Biaxial strain in the (0001) plane as a means of setting the volume per atom of ScAl2InAs4 (P3m1)

For ScAl2InAs4 (P3m1), we seek the biaxial strain in the (0001) plane that brings the volume per atom to 25.110 Å³, allowing a deviation of 0.050 Å³. The values come from UPET 0.3.1 calculations with PET-OMAD-S. Calculations are available at -1.5, -0.75, 0, +0.75 and +1.5 % and at no other settings.

We begin at 0 %, where the calculation yields 25.348 Å³.
The value so far is too high. Since stretching a crystal usually gives it more volume, the next setting is -0.75 %, which gives 25.113 Å³.
The target of 25.110 Å³ is thereby met within the tolerance, after two runs in all.